## Selecting a crystal by change in volume per atom among bismuth-doped crystals that contain tin

This search looks among 14 bismuth-doped crystals that contain tin for a change in volume per atom of 4.26 %, within 0.10 %, calculating one candidate at a time with PET-OMat-S in UPET.

For the candidates, earlier calculations provide the distance to the site's neighbours listed here.

```
candidate      crystal structure                      defect  mean distance to neighbours (Å)
SiSnC2                       R3m  Bi-doped, cell of 28 atoms                           2.2241
Si3Ge4Sn                    Amm2  Bi-doped, cell of 32 atoms                           2.7482
Si2Ge3Sn                    C222  Bi-doped, cell of 24 atoms                           2.7671
Sr3SnO                     Pm-3m  Bi-doped, cell of 35 atoms                           3.7129
GeSn2C                      P3m1  Bi-doped, cell of 36 atoms                           2.8617
Si3Ge2SnN8                    Pm  Bi-doped, cell of 28 atoms                           2.1628
Ag2HgSnTe2Se2               Fmm2  Bi-doped, cell of 32 atoms                           2.9263
HfSi2SnO8                  I-4m2  Bi-doped, cell of 36 atoms                           2.0750
MgZnSnO4                    Imma  Bi-doped, cell of 28 atoms                           2.2579
SnGeSiC                     P3m1  Bi-doped, cell of 36 atoms                           2.4678
ZnSnO3                       R32  Bi-doped, cell of 40 atoms                           2.3524
Si5Sn                       P3m1  Bi-doped, cell of 24 atoms                           2.6662
Si7Sn3                       R3m  Bi-doped, cell of 40 atoms                           2.6973
SnPbSeS                     Pmm2  Bi-doped, cell of 32 atoms                           3.1410
```

In earlier results for bismuth-doped crystals that contain tin, crystals with a larger distance to the site's neighbours mostly show a smaller change in volume per atom, and the candidates are chosen accordingly.

First, Bi-doped SnPbSeS is calculated, giving 1.65 %. Since the result is too low, Bi-doped MgZnSnO4 is chosen for its smaller distance to the site's neighbours (2.2579 Å). It gives 2.55 %. Bi-doped Si3Ge2SnN8 follows, as its distance to the site's neighbours of 2.1628 Å is smaller and the last result was too low. The result is 3.45 %. Too low. Next comes Bi-doped HfSi2SnO8, whose distance to the site's neighbours is smaller at 2.0750 Å, and it gives 4.31 %. With the target of 4.26 % met within the tolerance, this crystal is the one that was looked for.